The question for Al2Ga2InAs5 (Cm) is at which biaxial strain in the (001) plane its strain normal to the plane reaches -0.776 %, within 0.200 %. I am answering it with r2SCAN calculations in VASP. I have set up calculations at -2, -1, +1 and +2 % only. Settings between these values are not possible.

At -2 % I get 1.538 %. The value so far was too high. Since a crystal that is stretched in a plane usually gets thinner across it, I moved to -1 %, on the side this points to, and obtained 0.766 %. Drawing a straight line through the last two results, I estimate the target at roughly +1.0 %. I ran the closest available setting, +1 %, and got -0.755 %. This meets the target: at +1 % the result is -0.755 %, after three runs in total.